At which pressure does the mean nearest-neighbour distance of TaB2 (P6/mmm) reach 1.9843 Å, within 0.0008 Å? Calculations with r2SCAN in the unnamed code answer this. Only the settings 0, 2, 4 and 8 GPa are available for calculation.

Starting at 0 GPa, we get 1.9999 Å.
The current value is too high. It is known that pressure usually brings the atoms closer together, so the search shifts to 2 GPa and finds 1.9959 Å.
A linear estimate from the last two results points to about 7.8 GPa. We run the closest setting, 8 GPa, and get 1.9846 Å.
This one is within the tolerance, and the search finishes.